Searching crystals that contain yttrium for a target volume per atom

Which of 10 crystals that contain yttrium has a volume per atom of 13.426 Å³, within 0.500 Å³? We compute the volume per atom one candidate at a time with PET-OMat-S in UPET.

The mean atomic mass is already known for all candidates:

```
candidate,structure,mean atomic mass (u)
YAlN2,I4_1/amd,36
NaYCo4O8,F-43m,34
YGaInAs3,C2/m,83
YHfC4,Pmmm,53
YSc3Al2N6,C2,30
YPbBi2,P4/mmm,179
YNbO4,Cmmm,41
Lu5Y2GaN8,P4/mmm,77
YGa2Ni2C,I4/mmm,60
YVSi2,Pmc2_1,49
```

The choice is guided by earlier results for crystals that contain yttrium: where the mean atomic mass is higher, the volume per atom is mostly larger.

For YGa2Ni2C, the first candidate, the result is 15.252 Å³. Too high. Next is YVSi2, with the lower mean atomic mass of 49 u, giving 17.484 Å³. With YVSi2, the value went the wrong way, which shows that the mean atomic mass is not the only factor. We go on. Since the value is too high, we pick YSc3Al2N6 with its lower mean atomic mass (30 u) and obtain 11.174 Å³. A linear estimate from the last two results points to a mean atomic mass near 37 u, so we take YAlN2 (36 u), the nearest remaining, and get 12.003 Å³. Too low. Next is YNbO4, with the higher mean atomic mass of 41 u, giving 13.659 Å³. That matches 13.426 Å³ within tolerance, and this crystal is the one looked for, found after five runs.